Locating a specified Debye temperature among crystals of three elements

Candidates: 11 crystals of three elements. The Debye temperature of each is calculated in turn with r2SCAN in the unnamed code until one reaches 341.76 K within 9.00 K. For each candidate, volume per atom is already available from earlier calculations:

| candidate | volume per atom (Å³) |
|---|---|
| ZnCd3Se4 (P-43m) | 27.203 |
| LuWO4 (Cmmm) | 12.527 |
| PtWMo2 (P4/mmm) | 15.448 |
| MgSnN2 (P3m1) | 14.033 |
| ZnCdAs4 (F222) | 23.369 |
| ZnAl2Se4 (I-4) | 24.183 |
| Al5InP6 (Pmm2) | 21.320 |
| YTiGa (P4/nmm) | 21.672 |
| AlNiRh (P3m1) | 12.742 |
| Al4As3P (Amm2) | 22.273 |
| CaWO4 (I4_1/a) | 12.989 |

Guide for crystals of three elements: a larger volume per atom mostly means a lower Debye temperature, according to earlier results.

1. First run: ZnCd3Se4, giving 201.30 K.
2. To raise the value, a crystal with a smaller volume per atom is taken: Al5InP6, at 21.320 Å³. Its result is 493.43 K.
3. Joining the last two results by a straight line gives a volume per atom of roughly 24.374 Å³ for the target. The closest candidate left is ZnAl2Se4, with 24.183 Å³. It gives 289.79 K.
4. By a linear estimate from the last two results, the target lies at a volume per atom near 23.452 Å³. ZnCdAs4, at 23.369 Å³, is the closest remaining candidate and gives 252.31 K.
5. Against the rule of thumb, ZnCdAs4 moved the result away from the target. The volume per atom does not determine the outcome alone. The search goes on. Since the value falls short of the target, YTiGa is chosen next for its smaller volume per atom of 21.672 Å³. Result: 341.01 K.

The target of 341.76 K is met by this crystal, and the search stops here.